Out of 11 films that contain titanium, which one has a work function of 3.8 eV within 0.1 eV? Candidates are calculated one at a time with r2SCAN in the unnamed code to answer this. The candidates and their mean nearest-neighbour distances, as obtained in earlier calculations, are as follows:

```
candidate	crystal structure	film	mean nearest-neighbour distance (Å)
TiAu4(100)	I4/m	6.5 Å	2.7462
Ti6NO(10-11)	P-31c	8.0 Å	2.0399
TiAlRu2(110)	P4/mmm	10.7 Å	2.5829
Ti6NO2(11-20)	P-31m	10.2 Å	2.0392
Ti2O(10-10)	CdI2 type	10.3 Å	2.0798
Ti3Ag(111)	Cu3Au type	4.7 Å	2.7502
TiTaAl4(010)	Amm2	7.8 Å	2.7409
TiN(001)	rock salt	8.4 Å	2.0337
Ti2PdSi2Ge(010)	–	9 Å, Pd at the surface	2.5493
ZrTi4N5(001)	I4/m	6.4 Å	2.0603
TiNiCu2(001)	–	12 Å, Ni at the surface	2.4286
```

The choice of candidates is guided by earlier results for films that contain titanium, in which a larger mean nearest-neighbour distance has mostly gone together with a larger work function. TiAlRu2(110) was calculated first and gives a work function of 4.6 eV. That is too high, so the next candidate should have a mean nearest-neighbour distance that is smaller: TiNiCu2(001), with 2.4286 Å. It gives 4.5 eV. The result is too high, so a crystal whose mean nearest-neighbour distance is smaller comes next. That is Ti2O(10-10) (2.0798 Å), which gives 3.8 eV. Since this meets the target value 3.8 eV, the search is finished.